The aim is to find the pressure at which the minimum direct gap of Si3GeO8 (Pmmm) reaches 6.338 eV, within 0.050 eV. This is determined by calculations with HSE06@PBE in GPAW. The crystal structures were relaxed beforehand with PBEsol, a different method from the one used for these values. Runs are restricted to the settings 0, 5, 10 and 15 GPa.

A first calculation at 15 GPa gives a value of 6.726 eV. At the limit of the range the value obtained was higher than required. The search therefore moves inward to 5 GPa, for which the calculation gives 6.241 eV.

The target lies between the results at 5 GPa and 15 GPa, so the next run is made at 10 GPa, between them. It gives 6.490 eV. Between the adjacent settings 5 GPa and 10 GPa the calculated value passes the target of 6.338 eV, but neither result is within the tolerance. Interpolating linearly gives an estimated setting of about 6.9 GPa. The closest result obtained is that for 5 GPa, 6.241 eV.